## Which biaxial strain in the (0001) plane gives Cd2TeSe (P3m1) the wanted mean nearest-neighbour distance

The aim is the biaxial strain in the (0001) plane at which the mean nearest-neighbour distance of Cd2TeSe (P3m1) comes to 2.741 Å, within 0.001 Å. The runs use PBE in VASP 6.6.1. No setting other than 0, +0.8, +1.6 and +2.4 % can be run.

Starting at 0 %, the value is 2.734 Å. It is known that stretching a crystal usually moves its atoms apart. The value so far is too low, so the search continues with +1.6 %, which yields 2.748 Å. Drawing a straight line through the last two points puts the target near +0.80 %. At +0.8 %, the nearest available setting, the value is 2.741 Å. This is within the tolerance, so the search ends.